**Adjusting the strain along [100] under uniaxial stress to give Si2N2O (Cmc2_1) a chosen uniaxial stress**

The aim is a uniaxial stress of 3.909 GPa for Si2N2O (Cmc2_1), within 0.600 GPa, by changing the strain along [100] under uniaxial stress. Each setting was calculated with PBE, using VASP. Since the calculations can only be done at -2, -1, +1 and +2 %, the question really comes down to which of these settings gets closest.

A first run at -1 % gives -2.752 GPa.

The current result is too low, and more stretching needs more tensile stress. Putting those two together, the next setting to try was +1 %. It gave 2.752 GPa.

The direction was right and the step too small, so the next run goes further, to +2 %, with the result 5.532 GPa.

Between +1 % and +2 % there is no setting left to try, and neither result is within the tolerance of the target. The target, 3.909 GPa, lies between them. The nearest result is that of +1 %, 2.752 GPa, and a linear interpolation puts the crossing at about +1.4 %.